For ZrO2 (P2_1/c), we want to find the biaxial strain in the (010) plane at which the in-plane stress comes to -2.06 GPa, within 0.40 GPa. We answer this with calculations using MACE-MPA-0 in MACE 0.3.16. We cannot choose any setting we like here. The only ones we can run are -1.6, -0.8, +0.8 and +1.6 %.

The first run, at +1.6 %, gives 4.61 GPa. The value so far is too high. We know that more stretching needs more tensile stress, so the next setting should lie on the side this points to. We try +0.8 %, which gives 2.21 GPa. A linear estimate from the last two runs puts the target at about -0.62 %. The nearest setting we can use is -0.8 %, which gives -1.98 GPa. We have reached -2.06 GPa within the tolerance, and the search ends here.